### A target elastic constant C33 among crystals that contain tellurium

Among 8 crystals that contain tellurium, which reaches an elastic constant C33 of 37.03 GPa to within 1.00 GPa? Calculations with SIESTA 5.4.2 at the PW91 level, one crystal at a time, decide it.

Earlier calculations give the volume per atom of each candidate:

| candidate | volume per atom (Å³) |
|---|---|
| KBiTe2 (R-3m) | 37.845 |
| TlBiTe2 (R-3m) | 36.189 |
| LiBiTe2 (R-3m) | 29.958 |
| MgCdTe2 (P3m1) | 35.850 |
| Cd3TeSeS (P3m1) | 30.574 |
| NaBiTe2 (R-3m) | 33.654 |
| Mg3TeSeS (P3m1) | 28.429 |
| ZnCd2Te3 (I-4m2) | 34.203 |

Following earlier results for crystals that contain tellurium, in which a larger volume per atom mostly came with a lower elastic constant C33, the choice is made accordingly. We start with Mg3TeSeS, which gives 72.12 GPa. Above the target, hence TlBiTe2 next, whose volume per atom of 36.189 Å³ is larger. Result: 36.47 GPa. The result is within tolerance, so this is the crystal sought, and the search ends after two runs.